**Mean nearest-neighbour distance of ZnSe (zinc blende) as a function of share of Zn replaced by Be**

Which share of Zn replaced by Be gives ZnSe (zinc blende) a mean nearest-neighbour distance of 2.27 Å, within 0.01 Å? Runs with r2SCAN+D3(BJ) in the unnamed plane-wave code settle it. Calculations can be done at 0, 25, 50, 75 and 100 % and at no other setting.

Starting at 100 % gives 2.22 Å.
Starting at the extreme setting left a value that is too low. Every remaining setting lies on one side. The next run uses 75 % and gives 2.26 Å.
Close enough to the target. Search finished after two runs.